This search looks for the biaxial strain in the (11-20) plane that brings the maximum zone-centre phonon frequency without LO shift of MgCd2SeS2 (P3m1) to 347 cm⁻¹. A deviation of up to 1 cm⁻¹ is accepted. All runs use PBEsol in VASP. The set of possible settings was limited to -2.4, -1.6, -0.8 and 0 %.

At 0 %, the calculation yields 342 cm⁻¹. Since the first setting lies at one end of the range, a result that is too low leaves only one side open. The search moves to −1.6 %. This run gives 351 cm⁻¹. A straight line through the last two runs reaches the target at about −0.89 %. The nearest available setting is −0.8 %. It gives 347 cm⁻¹. The result falls within the tolerance. In total, the search took three runs.